## Finding a crystal with a chosen volume per atom among crystals of space group Imma

We look for a volume per atom of 15.23 Å³, within 0.60 Å³, among 12 crystals of space group Imma. The candidates are calculated one after the other with r2SCAN, run in VASP 6.6.1.

The mean atomic mass of every candidate is known beforehand and is shown below.

| candidate | mean atomic mass (u) |
|---|---|
| LaZrNO2 | 55.23 |
| BaPdS2 | 76.97 |
| Ba2Ta2O7 | 68.05 |
| Mg3SiS | 26.61 |
| MoSnSe4 | 88.42 |
| InRuPb | 141.03 |
| LaIn2 | 122.85 |
| LaAu2 | 177.62 |
| VCuO4 | 29.75 |
| AuPd | 151.69 |
| LaAlO3 | 42.78 |
| Na2CrNiF7 | 26.33 |

For crystals of space group Imma, earlier results suggest a pattern. Where the mean atomic mass is higher, the volume per atom is mostly larger as well. We let this guide the search. We start the search with InRuPb and obtain 22.61 Å³. We are above the target, so the next crystal should have a lower mean atomic mass. BaPdS2 fits, with 76.97 u, and gives 22.48 Å³. Too high. To bring the value down, we move to a lower mean atomic mass. The next candidate is Na2CrNiF7 with 26.33 u, and it gives 12.21 Å³. Following the straight line through the last two results leads to a mean atomic mass near 41.22 u. The best match left is LaAlO3, at 42.78 u. Its value is 10.88 Å³. With LaAlO3 we moved away from the target, not toward it. The mean atomic mass is a guide, not a rule, so the search continues. We are below the target, so the next crystal should have a higher mean atomic mass. Ba2Ta2O7 fits, with 68.05 u, and gives 14.86 Å³. This crystal meets the target of 15.23 Å³. The search took five runs.